**Identifying a crystal with the required ionisation energy among films that contain lithium**

From a set of 13 films that contain lithium, a crystal with an ionisation energy of 7.3 eV is sought, with a tolerance of 0.1 eV. The ionisation energy is computed for one candidate at a time using HSE06 in VASP. The atomic positions and cell parameters were fixed at the result of a preceding relaxation with PBE.

For all candidates, the band gap has already been calculated. The values are collected below.

```
candidate	crystal structure	film	band gap (eV)
Li2S(110)	antifluorite	10.1 Å	4.440
LiCdAs(110)	half-Heusler	4.5 Å	1.667
LiI(10-10)	wurtzite	11.9 Å	5.372
Li2PdH4(101)	I4/mmm	14.7 Å	2.743
LiInTe2(11-20)	P3m1	9.2 Å	1.833
Li2Zn2AsP(11-20)	R3m	4.1 Å	2.268
LiGaSe2(11-20)	R3m	16.2 Å	1.595
Li2HIO(001)	Pnma	9.9 Å	4.729
LiScS2(11-20)	R-3m	7.4 Å	3.086
Li4AgCl5(100)	I4/mmm	7.5 Å	4.612
LiCl(10-10)	wurtzite	13.6 Å	7.060
Li3Bi(10-10)	P6_3/mmc	8.3 Å	0.379
Li2Ga2TeSe3(11-20)	–	8 Å, Te at the surface	2.129
```

For films that contain lithium, previous results indicate that the ionisation energy is mostly higher where the band gap is larger. The next candidate is chosen on this basis.

1. Starting with LiGaSe2(11-20), the result obtained is 6.1 eV.
2. Being below the target, this result points to a crystal with a larger band gap. LiScS2(11-20), whose band gap is 3.086 eV, gives 6.1 eV.
3. This is too low, so a crystal with a larger band gap is chosen next: Li2HIO(001), with a band gap of 4.729 eV. It gives 6.5 eV.
4. The value lies below the target. The search therefore moves to LiI(10-10), whose band gap of 5.372 eV is larger, and obtains 7.3 eV.

This is the crystal that was sought, and the search concludes here.